Which strain along [010] under uniaxial stress brings the uniaxial stress of TaGa (Cmmm) to -4.29 GPa, within 0.50 GPa? Calculations with LDA, carried out in GPAW 26.7.0, settle this. Only the settings -3, -1.5, +1.5 and +3 % can be computed.

The search starts at +1.5 %, where the value is 2.54 GPa.

The current value is too high. Since more stretching needs more tensile stress, the setting should move accordingly. The next run uses -1.5 %. Its value is -2.23 GPa.

By a linear estimate, the target lies at about -2.8 %. The closest setting we can use is -3 %, which gives -4.23 GPa.

This lies within the tolerance. The search ends here.